We look for a crystal with a Debye temperature of 348.4 K, within 10.0 K, among 10 crystals of space group C2, calculating one candidate after another with PET-OMat-S in UPET 0.3.1.

The volume per atom of every candidate is known from earlier calculations and is listed here.

```json
[
  {"candidate": "Al3In5Te8", "volume per atom (Å³)": 32.34},
  {"candidate": "Ta3Nb3C4N2", "volume per atom (Å³)": 12.07},
  {"candidate": "Si11Sn", "volume per atom (Å³)": 21.45},
  {"candidate": "NaFeP2S7", "volume per atom (Å³)": 24.61},
  {"candidate": "W2Mo4Si3", "volume per atom (Å³)": 17.96},
  {"candidate": "Co4SiGe7", "volume per atom (Å³)": 14.38},
  {"candidate": "Cu6TeSCl2", "volume per atom (Å³)": 18.43},
  {"candidate": "Mg2Cd2TeSe3", "volume per atom (Å³)": 29.98},
  {"candidate": "Al2GaIn5Te8", "volume per atom (Å³)": 32.55},
  {"candidate": "Zn2Ge2SbP3", "volume per atom (Å³)": 22.51}
]
```

Among crystals of space group C2, a larger volume per atom has usually gone together with a lower Debye temperature. That pattern steers the search.

The search opens with Mg2Cd2TeSe3, and the result is 199.3 K. The result falls short, pointing to a crystal with a smaller volume per atom. We take Zn2Ge2SbP3, at 22.51 Å³, and obtain 349.2 K. With that result, the search has found its crystal, after two runs.